Here's a search for the share of In replaced by Ga at which AlIn3O6 (R3) has a shear modulus of 89.9 GPa (tolerance 1.0 GPa). All runs are PBEsol, done in the unnamed plane-wave code. We can only run at 0, 33.3, 66.7 and 100 %, which means the closest match among those is the best we can report.

At 100 %, the first calculation comes out at 107.0 GPa. Since the first run used an extreme setting and its value was too high, the search can only move one way from there. The next run, with 33.3 %, gave 86.8 GPa.

Between 33.3 % and 100 % the value crosses the target, so 66.7 % is next. It comes out at 89.7 GPa. This one is inside the tolerance, which ends the search.